The question is simple: for which biaxial strain in the (100) plane does the density of NbAlPb2O6 (P4/mmm) come to 8.491 g/cm³, within a margin of 0.020 g/cm³? Calculations with PET-OMAD-S in UPET supply the answer. Any answer has to come from a short list, since runs are available at -1, 0, +1 and +2 % and nowhere in between.

A first calculation at −1 % comes out at 8.735 g/cm³. So far the value is too high. Since stretching a crystal usually lowers its density, the next setting to try is 0 %, which gives 8.618 g/cm³. A straight line through the last two runs reaches the target at about +1.1 %. The nearest available setting is +1 %, which gives 8.502 g/cm³. The result is within the tolerance, so the search finishes after three runs.